The task is to identify which of 9 crystals of space group P4mm reaches a minimum direct gap of 1.613 eV within 0.100 eV. Calculations with PBE0 in VASP 6.6.1 treat one candidate at a time. The geometries had been optimized with r2SCAN prior to the calculations reported here.

The table below lists each candidate together with its mean atomic mass, which is known beforehand.

```
candidate     mean atomic mass (u)
MgSnO3                          38
PbTiO3                          61
MgHfO3                          50
LaAg2BiSe2O2                    94
LaInAg2Se2O2                    82
MgTiO3                          24
MgZrO3                          33
Ba3ZrTi2O9                      50
LaAg2SbSe2O2                    83
```

Among crystals of space group P4mm, a higher mean atomic mass mostly goes with a smaller value of minimum direct gap, according to earlier results. The search makes use of this.

For MgTiO3, the first candidate, the calculation gives 5.677 eV.

Because the result is too high, LaAg2SbSe2O2 is calculated next. Its mean atomic mass of 83 u is higher, and it yields 1.632 eV.

With this result the search for a crystal matching 1.613 eV is complete.